# Screening of crystals that contain molybdenum for a target effective electron mass

The question addressed was which of 10 crystals that contain molybdenum attains an effective electron mass of 0.78 mₑ, within 0.07 mₑ. The effective electron mass was calculated successively for single candidates, using r2SCAN with VASP. The geometries used were obtained from a preceding relaxation with PBEsol. For each candidate, the band gap was determined in earlier calculations. These values are listed in the following table.

```
candidate,structure,band gap (eV)
BaMo2Se2O11,Cmc2_1,2.761
BaCdWMoO8,I-4,3.177
WMoPb2O8,I-4,3.022
Ba2ZnMoO6,Fm-3m,2.545
BaMgWMoO8,I-4,3.652
WMoS6,P2_1,1.182
AgMo2BiO8,I-4,2.275
MoTe2O9,Cmmm,0.776
SrMoO4,I4_1/a,4.100
BaSrWMoO8,I-4,4.433
```

In earlier results for crystals that contain molybdenum, candidates with a larger band gap mostly showed a larger effective electron mass as well. The search is directed accordingly.

For BaMo2Se2O11, calculated first, the result was 2.17 mₑ. The value exceeds the target. Accordingly, MoTe2O9, whose band gap is smaller at 0.776 eV, was calculated next and yielded 0.36 mₑ. A linear estimate from the last two results placed the target at a band gap of about 1.237 eV. The nearest candidate left was WMoS6 (1.182 eV), which gave 0.73 mₑ. The target of 0.78 mₑ is thus met within the tolerance, and the search is concluded after three runs.